### Finding a crystal with the wanted minimum direct gap among crystals that contain scandium

Goal: find which of 14 crystals that contain scandium comes to a minimum direct gap of 1.2 eV, within 0.2 eV. I ran PBE in VASP 6.6.1, one candidate after another.

The mean nearest-neighbour distance of each candidate is already known from earlier calculations, and I list it in the table below.

```
candidate    structure  mean nearest-neighbour distance (Å)
ScAl3N4           Pmm2                                 1.93
Lu2ScInN4          R3m                                 2.33
ScInSe3           R-3c                                 2.60
ScAlO3              R3                                 1.95
KScTi2O6          Amm2                                 1.97
YSc2AlN4          P2/m                                 2.23
Y4Sc2AlInN8         Pm                                 2.29
Sc2AlInN4         Imma                                 2.18
Sc2ZrPbO6       Pmn2_1                                 2.13
ScTaAl2O7         Cmmm                                 1.94
ScAl2InN4         P2/m                                 2.13
La2ScGaO6        Fm-3m                                 2.14
YScSi2O7            C2                                 1.74
Y2ScAlO6        P4/mmm                                 2.05
```

Earlier results for crystals that contain scandium show that those with a larger mean nearest-neighbour distance mostly have a smaller minimum direct gap. I used this to guide the choice.

The search starts at YSc2AlN4, whose minimum direct gap is 0.3 eV.

That is too low, so next is a crystal with a smaller mean nearest-neighbour distance: Y2ScAlO6, with 2.05 Å. It gives 2.4 eV.

From a linear estimate over the last two runs, the mean nearest-neighbour distance should be about 2.15 Å. The closest remaining candidate is La2ScGaO6 at 2.14 Å, which gives 3.2 eV.

The result for La2ScGaO6 moved away from the target, against the rule of thumb, so mean nearest-neighbour distance is not all that counts. I continued the search. Since the result is above the target, I picked Sc2AlInN4, with a larger mean nearest-neighbour distance of 2.18 Å. Its result is 1.1 eV.

That is close enough to 1.2 eV, so the search ends with this crystal.